Finding the biaxial strain in the (0001) plane that gives MoS2 (P6_3/mmc) the wanted effective hole mass

For MoS2 (P6_3/mmc), we look for the biaxial strain in the (0001) plane at which the effective hole mass comes to 0.669 mₑ, allowing 0.010 mₑ either way. We use LDA in VASP for each calculation. The available settings are -2, -1, 0, +1 and +2 %, and runs can only be done at these values.

Our first run is at 0 %. It gives 0.719 mₑ. The result is too high, but a single run does not show which way to move. A second run at −2 % gives 0.846 mₑ.

The linear estimate from the last two runs is about +0.8 %. The closest setting we can use is +1 %, which gives 0.662 mₑ. We have hit the target of 0.669 mₑ closely enough, so no more runs are needed. In total the search took three runs.

For an overview, the following table collects all the runs in the order they were carried out.

| strain (%) | hole mass (mₑ) |
|---|---|
| 0 | 0.719 |
| −2 | 0.846 |
| 1 | 0.662 |